Locating a crystal of required ionisation energy among films that contain cadmium

The task is to find, among 12 films that contain cadmium, one with an ionisation energy of 5.410 eV ± 0.040 eV. The candidates are calculated one after another with WC in GPAW. Structural relaxation preceded the calculations and was done with r2SCAN. The table below gives the band gap of every candidate, taken from earlier calculations.

| candidate | crystal structure | film | band gap (eV) |
|---|---|---|---|
| ZnCdSe2(11-20) | R3m | 8.3 Å | 1.58 |
| Cd3TeSeS(100) | Imm2 | 4.4 Å | 1.63 |
| CdSiTeC(11-20) | R3m | 3.9 Å | 1.42 |
| ZnCdTeSe(11-20) | R3m | 4.3 Å | 2.08 |
| CdF2(111) | fluorite | 15.6 Å | 3.03 |
| Cd2TeSe(100) | P4/nmm | 4.2 Å | 0.74 |
| CdPb2S3(100) | Immm | 8.0 Å | 1.30 |
| Mg3Zn2CdTe6(10-10) | P31m | 20.1 Å | 1.65 |
| CdSe(10-10) | wurtzite | 3.8 Å | 1.71 |
| ZnCd2SeS2(100) | I-4m2 | 8.1 Å | 1.47 |
| CdPbAsP(010) | Cc | 8.6 Å | 0.50 |
| Cd2PCl(11-20) | R3m | 6.5 Å | 1.38 |

Among films that contain cadmium, earlier results show a common trend: the larger the band gap, the higher the ionisation energy, in most cases. This trend directs the search.

For CdF2(111), chosen first, the result is 8.178 eV.

A candidate with a smaller band gap should bring the value down. The next one is CdPb2S3(100), whose band gap is 1.30 eV, and it gives 4.664 eV.

Joining the last two results by a straight line gives a band gap of about 1.67 eV for the target. Among those left, Mg3Zn2CdTe6(10-10) is closest, at 1.65 eV, and it gives 5.511 eV.

The last two points, taken on a straight line, give about 1.61 eV as the band gap for the target. The nearest remaining crystal is Cd3TeSeS(100), at 1.63 eV, and it yields 5.410 eV.

This matches the target of 5.410 eV within the tolerance. The crystal sought has been found.